### Screening crystals that contain tin for a chosen maximum zone-centre phonon frequency without LO shift

The task: find which of 14 crystals that contain tin reaches a maximum zone-centre phonon frequency without LO shift of 571.55 cm⁻¹, within 30.00 cm⁻¹, calculating one candidate at a time with r2SCAN in the unnamed plane-wave code. Earlier calculations supply the following values of volume per atom:

| candidate | structure | volume per atom (Å³) |
|---|---|---|
| Si2SnCO8 | Cmmm | 8.804 |
| CdSnS2 | P4/mmm | 22.247 |
| YSn3 | Fm-3m | 27.534 |
| Zn6SnO8 | Fm-3m | 10.643 |
| ZrSnTe | P4/nmm | 24.552 |
| MgCdSn2P4 | I-4 | 25.256 |
| SiGeSn2O8 | Cmmm | 10.248 |
| Cs2Sn2O3 | R-3m | 26.248 |
| SiSnC2 | P3m1 | 13.108 |
| ThPtSn | half-Heusler | 26.169 |
| SnC | zinc blende | 16.089 |
| SrSnO3 | R-3c | 13.269 |
| Mg2GeSnS6 | R3 | 20.051 |
| Si4Ge5Sn | I-4m2 | 22.646 |

The choice is guided by earlier results for crystals that contain tin: where the volume per atom is larger, values of maximum zone-centre phonon frequency without LO shift are mostly lower. For Mg2GeSnS6, the first candidate, the maximum zone-centre phonon frequency without LO shift is 361.22 cm⁻¹. Too low. Moving to a smaller volume per atom, the next candidate is SnC (16.089 Å³), which yields 559.64 cm⁻¹. The search therefore ends here with the crystal sought.